### Selecting the share of N replaced by P for a given shear modulus in WN2 (P-6m2)

At which share of N replaced by P does the shear modulus of WN2 (P-6m2) come to 152 GPa, within a tolerance of 5 GPa? Calculations with r2SCAN, carried out in the unnamed code, are used to answer this. Runs were possible at 0, 25, 50, 75 and 100 % only, and the discussion below is confined to these settings.

A first run is made at 25 %, yielding 168 GPa.

The value lies above the target. To establish the direction of the dependence, the calculation is repeated at 75 %, where the result is 99 GPa.

The target falls between the values obtained at 25 % and at 75 %. A run at 50 %, lying between them, yields 155 GPa.

The result agrees with the target of 152 GPa to within the tolerance, so no further runs are required.

All calculations discussed in this section are summarised below in chronological order.

| share replaced (%) | shear modulus (GPa) |
|---|---|
| 25 | 168 |
| 75 | 99 |
| 50 | 155 |